There are 10 crystals of space group Cmm2 to choose from. The aim is an effective hole mass of 0.878 mₑ, within 0.060 mₑ. Candidates are calculated one after the other with PBEsol in VASP.

We begin with known results. Earlier calculations provide the band gap of each candidate, as listed below.

```
candidate     band gap (eV)
Na2Cd3Se2S2             1.0
ZnIn2Se2S2              1.0
Mg3Zn3Cd2Se8            1.4
ZrSiSn2O8               2.0
ZnCd3Se2S2              0.8
HfSiGe2O8               2.3
Mg3Zn3Cd2Te8            1.4
Mg3Zn3Cd2S8             2.1
ZnCdB4H16               3.6
Hf2SiGeO8               2.7
```

The choice is guided by a trend. For crystals of space group Cmm2, those with a larger band gap mostly show a larger effective hole mass.

The starting candidate is Mg3Zn3Cd2Te8. The value obtained is 0.263 mₑ.

The value is too low. A larger band gap is called for, so Mg3Zn3Cd2S8 comes next (2.1 eV). The result is 0.493 mₑ.

On a linear estimate, the target corresponds to a band gap of about 3.3 eV. The nearest remaining candidate is ZnCdB4H16, with a band gap of 3.6 eV. It yields 0.888 mₑ.

The search is complete after three runs. This is the crystal sought.